Here the search is over 13 crystals that contain carbon for a density of 6.93 g/cm³, allowing 0.30 g/cm³. The calculations are done one at a time with r2SCAN in GPAW 26.7.0. For each candidate, the known mean atomic mass is given in the following table.

| candidate | mean atomic mass (u) |
|---|---|
| HfTaMoC3 (P3m1) | 81.90 |
| Ge7Pb3C2 (Cm) | 96.17 |
| BaC2 (P6/mmm) | 53.78 |
| ScAuC (P6_3mc) | 84.65 |
| NbSi2C3 (I-4m2) | 30.85 |
| Lu2H2C (I-4m2) | 72.79 |
| CaCN2 (R-3m) | 20.03 |
| Ga4C (P-43m) | 58.18 |
| Hf2TaNbWC5 (Cm) | 87.47 |
| AgCNO (R3m) | 37.47 |
| GeC (R-3m) | 42.32 |
| TiTaC (R3m) | 80.28 |
| Zr2AlC (P6_3/mmc) | 55.36 |

Earlier results show that, for crystals that contain carbon, those with a higher mean atomic mass mostly have a higher density. The choice of candidates follows this.

1. Starting with Hf2TaNbWC5, the calculated density is 12.67 g/cm³.
2. That is too high, so the next candidate should have a lower mean atomic mass: GeC, with 42.32 u. It gives 5.70 g/cm³.
3. Drawing a straight line through the last two points, the target corresponds to a mean atomic mass near 50.29 u. The nearest remaining crystal is BaC2 (53.78 u), which gives 6.99 g/cm³.

That is within tolerance, so this crystal is the answer to the search.